At which pressure does the change in volume per atom of SrO (CsCl type) come to −13.5 %, within 0.5 %? HSE06 calculations in VASP 6.6.1 were used to find out. Only the settings 5, 10, 15 and 20 GPa were available for runs.

The first run, at 5 GPa, gave −4.4 %.
Since the first run was already at the limit of the range and gave too high a value, the remaining settings all lay in one direction. 15 GPa was selected next. Result: −10.9 %.
A straight-line estimate through the last two results gave roughly 19.0 GPa. Rounded to the nearest available setting, 20 GPa, this yielded −13.5 %.
The tolerance was met, and the search ended here.